The question here is at which biaxial strain in the (11-20) plane the volume per atom of Si3Ge3N8 (P-6) reaches 12.055 Å³, within 0.020 Å³. We answer it with PBE calculations in GPAW 26.7.0. The settings we can run are 0, +0.8, +1.6 and +2.4 %, and those are the only ones available to us.

First we try 0 %. The result is 11.728 Å³.

Here the physics tells us where to go: stretching a crystal usually gives it more volume. Our value is too low, so we step to +1.6 % and get 11.957 Å³.

If we draw a straight line through the last two points, it hits the target near +2.28 %. So we run at +2.4 %, the closest available setting, and get 12.069 Å³.

This result is close enough to the target of 12.055 Å³, which ends the search.

The table below lists every run from this section, in the order we ran them.

```
strain (%)	volume per atom (Å³)
0	11.728
1.6	11.957
2.4	12.069
```